Using PBEsol in ABINIT, we look for the biaxial strain in the (100) plane at which TiVSi4 (F222) reaches a volume per atom of 12.79 Å³, allowing a deviation of 0.04 Å³. Runs exist for -2, -1, 0, +1 and +2 % and for no other settings, so the question has to be answered on this grid.

The first run, at 0 %, gives 13.12 Å³. Our current result is too high. We know from physics that stretching a crystal usually gives it more volume. This points to -2 % as the next setting, and the calculation gives 12.69 Å³.

The runs at -2 % and 0 % fall on either side of the target, so we try -1 % between them. This yields 12.91 Å³. The settings -2 % and -1 % are neighbours in the available range, and the target of 12.79 Å³ lies between their results, yet neither result falls within the tolerance. The closer of the two is -2 %, with 12.69 Å³. A straight line between the two results reaches the target at about -1.5 %.